This search goes through 16 crystals of space group Pmm2 to find a minimum optical phonon frequency of 62.1 cm⁻¹, within 4.0 cm⁻¹. We calculate the minimum optical phonon frequency with PET-OMat-S in UPET for one crystal at a time. The table below lists the bulk modulus of every candidate, taken from earlier calculations.

```
candidate    bulk modulus (GPa)
MnCo2Ni4Ru                172.7
TiGa3In2Sb6                40.7
Al4Ni2IrRu                182.8
Mn4Fe3CoPt4               153.5
Fe2CoCu3Pt2               170.8
Al4As3P                    70.8
Cr2TlBiO6                  64.1
Ta3Mn3Sb2                 101.7
AlCu6Bi                    96.0
Nb3AlAgMo3                168.7
Ti3TaSi4                  144.8
Mn2FeCo                   180.0
CdHgSeS                    46.5
TaNbMo2P4                 195.3
Nb3V3GeSn                 147.2
MnFeNi5Pd                 164.6
```

The choice follows a trend from earlier results for crystals of space group Pmm2: those with a higher bulk modulus mostly have a higher minimum optical phonon frequency.

We begin with Cr2TlBiO6 and obtain 53.8 cm⁻¹. This is too low, so the next candidate has a higher bulk modulus: AlCu6Bi, with 96.0 GPa. It gives 63.7 cm⁻¹. That matches the target of 62.1 cm⁻¹, and the search stops after two runs.